# Finding the share of Si replaced by Ge that gives Si3N4 (I-43d) the wanted band gap

This memo describes a search for the share of Si replaced by Ge at which Si3N4 (I-43d) has a band gap of 3.1 eV, within 0.2 eV. Each run is a calculation with PBE in Quantum ESPRESSO. The available settings are limited to 0, 16.7, 66.7, 83.3 and 100 %, and no runs are possible between or beyond them.

We start at 0 %, which gives 4.0 eV.
The starting setting sat at the edge of what is available, and the value it produced is too high. That leaves only settings on one side. Running 16.7 % next gives 3.6 eV.
The last step went the right way but not far enough, so the next run is at 83.3 %, further on. It gives 2.0 eV.
The target lies between the results at 16.7 % and 83.3 %, so the next run is at 66.7 %, between them. It gives 2.4 eV.
Between 16.7 % and 66.7 %, two adjacent settings, the result passes through 3.1 eV, yet neither setting lands within the tolerance. The closest result is 3.6 eV, from 16.7 %. A linear estimate places 3.1 eV at roughly 38 %.